To find the share of Zr replaced by Ta at which ZrB2 (P6/mmm) attains a density of 6.025 g/cm³, within 0.300 g/cm³, we performed a series of PET-OMAD-S calculations with UPET. Since runs are possible only at 0, 33.3, 66.7 and 100 %, the answer is restricted to these values.

Starting at 33.3 %, we obtain 8.179 g/cm³.

With the value above the target and only one run available, we probed the dependence with a calculation at 0 %, which gives 6.198 g/cm³.

The result is thus within the tolerance, and the search concluded after two runs in total.